## Finding a target electron affinity among films that contain sulfur

The runs below search 10 films that contain sulfur for one whose electron affinity is 3.7 eV, allowing 0.1 eV either way. Each run covers one candidate and uses r2SCAN in GPAW.

Previous calculations provide the band gap of each candidate. They are summarised in the table below.

| candidate | crystal structure | film | band gap (eV) |
|---|---|---|---|
| Ga2GeS(110) | I-42d | 7.9 Å | 1.2 |
| Mg3Se2S(11-20) | P3m1 | 6.2 Å | 3.3 |
| YTlS2(11-20) | R-3m | 5.9 Å | 1.2 |
| MgZnSeS(11-20) | R3m | 6.0 Å | 3.1 |
| KBiS2(11-20) | R-3m | 6.1 Å | 1.0 |
| Ag3PS4(100) | Pmn2_1 | 11.3 Å | 2.1 |
| CuAsS(010) | Pnma | 5.6 Å | 1.1 |
| Tl3AsSe2S(010) | Cm | 14.4 Å | 1.3 |
| Pb4Te3S(100) | C2/m | 21.8 Å | 1.0 |
| CdPbTeS(11-20) | R3m | 6.3 Å | 2.2 |

Among films that contain sulfur, earlier results suggest that the electron affinity mostly falls as the band gap rises. The search uses this to choose the next candidate.

1. For the first candidate, Ga2GeS(110), the calculation gives 3.9 eV.
2. That is above the target. The next candidate therefore has a larger band gap: Ag3PS4(100), at 2.1 eV, which gives 3.7 eV.

With this result the search is complete. It took two runs in total.